This search goes through 9 crystals that contain germanium one at a time, calculating the transverse speed of sound with PET-OMat-S in UPET, until one reaches 2.9 km/s within 0.1 km/s. Earlier calculations give the following values of volume per atom for the candidates.

```
candidate    structure  volume per atom (Å³)
Ta3Si2Ge4           C2                  15.9
Ni2Pt6Si3Ge         Pm                  14.6
GeSb         rock salt                  24.8
Ti4Pd7Ge6        Im-3m                  16.0
Ta3Si5Ge            C2                  15.0
MoSiGe            Cmmm                  14.4
Gd2SiGe           Amm2                  23.2
WSiGe             I4mm                  14.5
SrEuSi3Ge         Imm2                  22.7
```

Earlier results for crystals that contain germanium show that those with a larger volume per atom mostly have a lower transverse speed of sound, which guides the choice here.

The first candidate is WSiGe, and its transverse speed of sound comes out as 3.6 km/s. Since that is too high, Ti4Pd7Ge6 is run next for its larger volume per atom (16.0 Å³). It gives 2.2 km/s. A straight line through the last two results puts the target at a volume per atom of about 15.2 Å³. Of those left, Ta3Si5Ge (15.0 Å³) is nearest, and it gives 3.6 km/s. The last two results, joined by a straight line, point to a volume per atom of about 15.5 Å³. Running Ta3Si2Ge4 (15.9 Å³), the nearest remaining, gives 3.1 km/s. Search closed without a match. On the results so far and the rule guiding the search, the crystal sought should have a volume per atom between 15.9 Å³ and 16.0 Å³, but none of the untried candidates falls in that range. The nearest result was that of Ta3Si2Ge4, at 3.1 km/s.